## Tuning the uniaxial stress of Ge (P6_3/mmc) through the strain along [11-20] under uniaxial stress

The aim here is to find the strain along [11-20] under uniaxial stress at which Ge (P6_3/mmc) has a uniaxial stress of 0.62 GPa, to within 0.10 GPa, using PBEsol in GPAW 26.7.0. The calculations are limited to a fixed set of settings, namely -1, -0.5, +0.5 and +1 %.

The search begins at -1 %, with a result of -1.31 GPa. So far the value is too low. Since more stretching needs more tensile stress, the next run moves to the side that this points to, with -0.5 %, and gives -0.65 GPa. A linear estimate through the two most recent results points to about +0.46 %. At +0.5 %, the nearest setting available, we get 0.63 GPa. This is close enough to the target of 0.62 GPa, within the tolerance, and the search ends after three runs.